With PBEsol in VASP 6.6.1, the elastic constant C33 of 11 crystals of three elements is calculated in turn to find one within 20 GPa of 516 GPa.

The volume per atom of the candidates, taken from earlier calculations, is listed below.

| candidate | volume per atom (Å³) |
|---|---|
| K4ZnP2 (R-3m) | 33.30 |
| Al2BSb3 (P3m1) | 25.49 |
| TaWC2 (P4/mmm) | 10.61 |
| CoNiPt (P3m1) | 12.28 |
| Li2HCl (R-3m) | 12.70 |
| Rb2MgF4 (I4/mmm) | 16.06 |
| Al4PN3 (P3m1) | 12.48 |
| InHgO (P4/mmm) | 18.89 |
| KAgF4 (I4/mcm) | 16.58 |
| CaSe3C (R-3c) | 25.74 |
| Hf3C2N (P-3m1) | 11.95 |

The choice is guided by earlier results for crystals of three elements: where the volume per atom is larger, values of elastic constant C33 are mostly lower.

For Rb2MgF4, the first candidate, the elastic constant C33 is 77 GPa. Too low. Moving to a smaller volume per atom, the next candidate is TaWC2 (10.61 Å³), which yields 812 GPa. Through the last two results, a straight line meets the target near a volume per atom of 12.80 Å³. Li2HCl, with 12.70 Å³, is closest of those left and gives 65 GPa. The last two results, joined by a straight line, suggest a volume per atom of about 11.44 Å³. Among the rest, Hf3C2N (11.95 Å³) is nearest. It gives 512 GPa. This is the crystal that was looked for, and the search ends.